**Finding the biaxial strain in the (100) plane at which Sc2AlGa (Cmmm) attains a chosen Fermi velocity**

At what biaxial strain in the (100) plane does Sc2AlGa (Cmmm) reach a Fermi velocity of 3.138 ×10⁵ m/s, within 0.005 ×10⁵ m/s? I addressed this with a series of PBE calculations in VASP 6.6.1. Calculations can be carried out only at the following settings: 0, +0.8, +1.6 and +2.4 %.

My first run used +1.6 % and gave a value of 3.098 ×10⁵ m/s. With the result below the target and no direction yet known, I tried +0.8 % next, which gave 3.136 ×10⁵ m/s. This is close enough to 3.138 ×10⁵ m/s to fall within the tolerance, so no further runs were needed.